**Finding the biaxial strain in the (001) plane at which In5As3N2 (C2) reaches a target volume per atom**

For In5As3N2 (C2), we look for the biaxial strain in the (001) plane that gives a volume per atom of 22.008 Å³ within 0.020 Å³. Each run is a calculation with PET-MAD-S 1.6 in UPET. Calculations can be carried out only at the following settings: -1.5, -1, -0.5 and 0 %.

Starting at 0 %, the value comes out as 22.339 Å³.

It is known that stretching a crystal usually gives it more volume. With the present value too high, the search therefore continues with -1 %, and the result is 22.117 Å³.

From the last two runs, a linear estimate gives about -1.49 %. The next run is made at -1.5 %, the setting closest to it, with the result 21.999 Å³.

With this value the target of 22.008 Å³ is met within the tolerance, and the search is finished.